Goal: among 14 crystals that contain silicon, find one with a bulk modulus of 63.45 GPa within 5.00 GPa. The bulk modulus is computed with PET-OMAD-S in UPET for one candidate after another.

The table below lists the volume per atom of each candidate from earlier calculations.

```
candidate   structure  volume per atom (Å³)
SiGeSnPb5        P222                 35.06
La3Si2N3O4      I-4m2                 11.85
HfVSi4           Amm2                 14.32
WSiC2             R3m                 11.50
Hf2TiIrSi4         Pm                 15.35
PdSi2        fluorite                 15.87
Ti3NbSi4           Pm                 14.65
LaMg4Si3       P4/mmm                 20.97
SiGe2C          P-4m2                 16.27
ZrSiC2         P6_3mc                 13.24
ZrPt2Si2       I4/mmm                 15.71
SiGe        NiAs type                 17.59
Mg3SiGe2N6       P31m                 11.60
Si3Ge3N8           Cc                 11.41
```

Earlier results for crystals that contain silicon show that those with a larger volume per atom mostly have a lower bulk modulus. This relation guides the choice among the candidates.

First run: La3Si2N3O4, giving 143.86 GPa.

That is too high, so the next candidate should have a larger volume per atom. I chose LaMg4Si3, whose volume per atom is 20.97 Å³. It gives 60.08 GPa.

That is within tolerance of the target, so this is the crystal the search was for.